At which biaxial strain in the (001) plane does the mean nearest-neighbour distance of W2Se3S (Cm) reach 2.4713 Å, within 0.0008 Å? This is answered here by calculations with r2SCAN+D3(BJ) in VASP. Keep in mind that runs exist only for 0, +0.8, +1.6 and +2.4 %, so the answer must be one of these settings.

A first calculation at +1.6 % yields 2.4765 Å.

Because stretching a crystal usually moves its atoms apart, a result that is too high tells us which side to search on. The next run uses 0 % and gives 2.4658 Å.

From the last two runs, a linear estimate places the target at roughly +0.82 %. The next run is at +0.8 %, the closest available setting, and yields 2.4710 Å.

Since this lies within the tolerance, the search is finished.